# A target Young's modulus among crystals that contain phosphorus

We look for a Young's modulus of 73.18 GPa, within 7.00 GPa, among 13 crystals that contain phosphorus. The candidates are calculated one after the other with PET-OMAD-S, run in UPET 0.3.1. The formation energy of each candidate has been calculated before. These results are collected below.

| candidate | formation energy (eV/atom) |
|---|---|
| Li3PSe2S2 (P-42m) | -0.844 |
| Mg2CdPCl3 (P4/mmm) | -1.163 |
| In3Sb2P (Imm2) | -0.096 |
| Zr4PN3 (Pm-3m) | -1.546 |
| ScAlGaBP4 (Pm) | -0.407 |
| Cu3PS4 (Pm) | -0.224 |
| Al4Sb2AsP (Pmm2) | -0.266 |
| Al3As2P (P3m1) | -0.471 |
| Ga7P3N4 (R3m) | -0.296 |
| AlGa3InP5 (R3m) | -0.374 |
| TaNbAsP (Imm2) | -0.869 |
| In3SbAsP (Cm) | -0.141 |
| AlIn4AsP4 (R3m) | -0.251 |

We can make use of earlier results for crystals that contain phosphorus. In those, the formation energy and the Young's modulus mostly move in opposite directions, so a higher formation energy points to a lower Young's modulus. We start the search with Mg2CdPCl3 and obtain 82.71 GPa. Too high. To bring the value down, we move to a higher formation energy. The next candidate is TaNbAsP with -0.869 eV/atom, and it gives 236.57 GPa. The result for TaNbAsP moved away from the target, against the rule of thumb. So the formation energy is not all that matters. The search goes on. We are above the target, so the next crystal should have a higher formation energy. In3Sb2P fits, with -0.096 eV/atom, and gives 55.20 GPa. The last two results define a straight line. It reaches the target at a formation energy of roughly -0.173 eV/atom, so we take In3SbAsP, with -0.141 eV/atom. The result is 62.72 GPa. We are below the target, so the next crystal should have a lower formation energy. Cu3PS4 fits, with -0.224 eV/atom, and gives 68.35 GPa. This is within the tolerance of the target, so this crystal is the one we were looking for.